## Finding the strain along [0001] under uniaxial stress that gives BaTiNi2Sb2 (R3m) its target density

We want the strain along [0001] under uniaxial stress at which the density of BaTiNi2Sb2 (R3m) comes to 6.866 g/cm³, give or take 0.006 g/cm³. Calculations with PBEsol in Quantum ESPRESSO 7.5 should tell us. Keep in mind that the calculations can only be done at -2, -1, 0, +1 and +2 %.

At 0 %, the first result is 6.883 g/cm³.

So far the result is too high. We know that stretching a crystal usually lowers its density, so that points to +2 % as the next setting. It gives 6.821 g/cm³.

The straight line through the two most recent runs hits the target around +0.5 %. At +1 %, the nearest available setting, we get 6.851 g/cm³.

This one does not converge on a setting. The target, 6.866 g/cm³, lies between what 0 % and +1 % give, and both are outside the tolerance. +1 % comes closest with 6.851 g/cm³. Linear interpolation suggests about +0.5 % would hit it.